Among 14 films that contain antimony, we look for a minimum direct gap of 0.53 eV within 0.04 eV, computing each candidate with PBE in VASP.

We take the mean nearest-neighbour distance of each candidate from earlier calculations and collect it in the table below.

| candidate | crystal structure | film | mean nearest-neighbour distance (Å) |
|---|---|---|---|
| Ga3SbAsP(010) | Cm | 6.2 Å | 2.447 |
| Al3Ga2Sb2As3(010) | Cm | 4.2 Å | 2.477 |
| Al5B5Sb2N8(11-20) | – | 7 Å, Sb at the surface | 1.687 |
| InSbTe3(010) | Cc | 16.3 Å | 2.835 |
| Ga2InSb2As(11-20) | P3m1 | 8.8 Å | 2.615 |
| Lu2Sc2BiSb2P(11-20) | – | 9 Å, P at the surface | 2.739 |
| BiSb3Te4S2(010) | Cm | 8.3 Å | 2.672 |
| Al4SbAsP2(11-20) | R3m | 4.1 Å | 2.383 |
| Al3Ga3Sb3As2P(10-10) | P31m | 18.8 Å | 2.496 |
| CaGa2Sb2(11-20) | R-3m | 8.7 Å | 2.708 |
| In5Sb3As2(100) | I-4m2 | 9.2 Å | 2.749 |
| AlB2SbP2(11-20) | P3m1 | 3.6 Å | 1.999 |
| Al2Ga2BiSb2P(11-20) | – | 9 Å, P at the surface | 2.553 |
| AlSb(110) | zinc blende | 19.8 Å | 2.689 |

Among films that contain antimony, a larger mean nearest-neighbour distance has mostly gone together with a smaller minimum direct gap in earlier results, and the search makes use of this.

For AlB2SbP2(11-20), the first candidate, we obtain a minimum direct gap of 1.32 eV.

The result lies above the target. We move to a larger mean nearest-neighbour distance and choose Al3Ga3Sb3As2P(10-10) (2.496 Å), which yields 0.81 eV.

A linear estimate from the last two results places the target near a mean nearest-neighbour distance of 2.769 Å. We take In5Sb3As2(100), the closest remaining candidate at 2.749 Å, and obtain 0.56 eV.

The result lies within the tolerance. We take this crystal as the answer and end the search.